This section describes a search for the number of layers that brings the minimum direct gap of Cu2WS4 (P-42m) to 1.594 eV, within 0.020 eV. All runs use PBE+D3(BJ) in VASP 6.6.1. Runs can be carried out at 1, 2, 3 and 4 layers only.

At 4 layers, the starting point, the calculation returns 1.548 eV.

At the extreme setting used first, the computed value is too low. The remaining settings lie on a single side, and 3 layers is taken next. It gives 1.607 eV.

As this lies within the tolerance, the search terminates here.